Let's find a crystal among 10 films with (110) faces whose ionisation energy is 5.742 eV, within 0.100 eV. We run VASP 6.6.1 with HSE06 on one candidate at a time. The crystal structures were relaxed beforehand with PBE, and these calculations start from those structures.

From earlier calculations, we already know the band gap of each candidate:

| candidate | crystal structure | film | band gap (eV) |
|---|---|---|---|
| Mg2Si(110) | – | 11 Å, Mg at the surface | 0.7 |
| AlN(110) | zinc blende | 9.3 Å | 3.8 |
| In2Ge2O7(110) | C2/m | 16.0 Å | 3.1 |
| GaP(110) | zinc blende | 5.8 Å | 1.1 |
| LiInTe2(110) | I-42d | 4.6 Å | 2.4 |
| In2BiAs(110) | – | 10 Å, As at the surface | 0.4 |
| SiC(110) | zinc blende | 13.9 Å, H-capped | 2.6 |
| BaS(110) | rock salt | 6.8 Å | 2.0 |
| BeS(110) | zinc blende | 5.2 Å | 3.3 |
| InN(110) | zinc blende | 14.3 Å | 0.9 |

To choose the next candidate, we lean on earlier results for films with (110) faces, which show that those with a larger band gap mostly have a higher ionisation energy.

1. We start with In2Ge2O7(110), and its ionisation energy comes out as 8.590 eV.
2. The result exceeds the target, so a smaller band gap is needed. Mg2Si(110) has 0.7 eV and gives 4.220 eV.
3. The linear estimate from the last two results is a band gap of about 1.5 eV. We take GaP(110) (1.1 eV), the closest one left, and get 5.846 eV.
4. Linearly, the last two results point to a band gap near 1.1 eV. The closest candidate still open is InN(110) at 0.9 eV, which gives 5.790 eV.

That matches the target of 5.742 eV, and we can stop after four runs.